**Identifying a crystal with the required effective electron mass from among crystals of three elements**

The task is to find which of 10 crystals of three elements has an effective electron mass of 0.290 mₑ, to within 0.010 mₑ. The effective electron mass is calculated for one candidate at a time with PBEsol in the unnamed plane-wave code. For each candidate, the minimum direct gap from previous calculations is tabulated below.

| candidate | structure | minimum direct gap (eV) |
|---|---|---|
| ScAl3O6 | R3 | 5.26 |
| K2Na3I5 | I4/mmm | 3.53 |
| Sr2CaF6 | Immm | 7.03 |
| Si3GeO8 | Immm | 3.81 |
| PbSb2O6 | P-31m | 2.38 |
| HfGe3O8 | Immm | 1.59 |
| TaSbO5 | Cmmm | 0.41 |
| Cs3Bi2Br9 | P-3m1 | 2.41 |
| Mg4TeS3 | Pm | 2.04 |
| CdZnS2 | P3m1 | 1.23 |

In crystals of three elements, earlier calculations show the effective electron mass tending to be larger when the minimum direct gap is larger. Candidates are chosen with this in mind. The first candidate is Sr2CaF6, with an effective electron mass of 0.521 mₑ. The value exceeds the target. We therefore moved to Si3GeO8, whose minimum direct gap is smaller at 3.81 eV, and obtained 0.421 mₑ. Being too high, this points towards a smaller minimum direct gap. The candidate K2Na3I5, with a minimum direct gap of 3.53 eV, gives 0.291 mₑ. This crystal fits the target, and the search stops here.